# Finding the pressure that gives TaB2 (P6/mmm) a target Fermi velocity

Runs with r2SCAN in the unnamed plane-wave code are used to find the pressure at which the Fermi velocity of TaB2 (P6/mmm) equals 9.224 ×10⁵ m/s within 0.010 ×10⁵ m/s. Calculations are available only at the following settings: 0, 2, 4 and 8 GPa.

We start at 0 GPa and obtain 9.081 ×10⁵ m/s. Starting at an extreme setting gave a value below the target. The remaining candidates therefore all lie on one side, and 4 GPa is tried next. The result is 9.221 ×10⁵ m/s. Here the result meets the tolerance, and the search ends.